**Search over biaxial strain in the (0001) plane for the target volume per atom of Mg2Zn4Se5S (P3m1)**

This search looks for the biaxial strain in the (0001) plane at which the volume per atom of Mg2Zn4Se5S (P3m1) comes to 23.8 Å³, within 0.1 Å³, using PBE in the unnamed plane-wave code. We can run calculations only at -0.8, 0, +0.8 and +1.6 %.

Starting at 0 %, the calculation gives 24.1 Å³. The current result is too high, and stretching a crystal usually gives it more volume. The next run therefore uses -0.8 % and yields 23.8 Å³. With the result inside the tolerance around the target of 23.8 Å³, the search finishes after two runs.